## Films that contain niobium screened for a target density of states near the Fermi level

The question is this. Which of 11 films that contain niobium has a density of states near the Fermi level of 0.42 states/eV per atom, within 0.02 states/eV per atom? The density of states near the Fermi level is calculated for one candidate at a time, with PBE in the unnamed code. The table below gives the mean nearest-neighbour distance of each candidate, taken from earlier calculations.

\begin{tabular}{lrrr}
\hline
candidate & crystal structure & film & mean nearest-neighbour distance (Å) \\
\hline
NbC(10-10) & NiAs type & 5.4 Å & 2.1493 \\
NbWMo2(010) & Cmm2 & 9.1 Å & 2.7038 \\
HfNb2VC4(11-20) & R3m & 4.7 Å & 2.1212 \\
ZrHfNbN3(11-20) & P3m1 & 6.4 Å & 2.1285 \\
Nb4V2C3(110) & C2/m & 9.0 Å & 2.0750 \\
NbFe6Ge6(10-11) & P6/mmm & 3.8 Å & 2.4071 \\
TaNb5N6(10-10) & P-62m & 4.4 Å & 2.1173 \\
Nb2CN(11-20) & R-3m & 7.9 Å & 2.1111 \\
Nb2W3(010) & Fmmm & 6.8 Å & 2.7486 \\
Hf3NbCdPt(100) & – & 12 Å, Nb at the surface & 2.7767 \\
Sc2Nb2AgAu(010) & Cm & 6.1 Å & 2.7408 \\
\hline
\end{tabular}

Among films that contain niobium, a larger mean nearest-neighbour distance mostly goes with a higher density of states near the Fermi level. We use this to guide the search.

We begin with NbC(10-10). The result is 0.46 states/eV per atom. The result lies above the target. We therefore turn to a crystal with a smaller mean nearest-neighbour distance: Nb2CN(11-20), at 2.1111 Å. Its value is 0.42 states/eV per atom. The search is complete after two runs. This is the crystal sought.